Finding the right thickness of a film with (001) faces for the band gap of Na3AsS4 (P-42_1c)

The aim was a band gap of 2.029 eV for Na3AsS4 (P-42_1c), within 0.020 eV, by adjusting the thickness of a film with (001) faces. All runs were rev-vdW-DF2 calculations in CP2K 2026.2. The structures had already been relaxed with PBE before any of these calculations. Bear in mind that the only settings available for runs are 7.2, 10.8, 14.4 and 18 Å.

To begin with I did a run at 10.8 Å and got 1.713 eV. That is below the target. To see which way the value moves, a second run was needed, and at 7.2 Å it gave 2.035 eV. That falls within the tolerance, so no further runs were needed.